What we set out to find was the pressure that brought the change in volume per atom of Al2GaCu2 (P3m1) to -3.733 % within 0.200 %, using MACE-MPA-0 calculations in MACE. Only the settings 2, 4, 6 and 8 GPa are admissible for the calculations.

The first run, at 6 GPa, gave -5.102 %. The value was below the target, but a single point did not show the direction, so we tried 8 GPa next and got -6.463 %. From the last two runs, a linear estimate gave about 4.0 GPa. We could not run exactly there, so we took 4 GPa and got -3.603 %. That landed within the tolerance, which ended the search.